Search over biaxial strain in its plane for a chosen ionisation energy of BiSb3Te6 (single layer)

Goal: an ionisation energy of 5.224 eV for BiSb3Te6 (single layer), within 0.008 eV, by adjusting the biaxial strain in its plane. All runs use PBE in GPAW 26.7.0. In this workflow I am limited to the settings 0, +1, +2 and +3 %.

My first run is at +1 % and gives 5.165 eV. Too low so far. I need a second point to see the direction, and the run at +2 % gives 5.220 eV. This result is close enough to the target of 5.224 eV, and I end the search after two runs.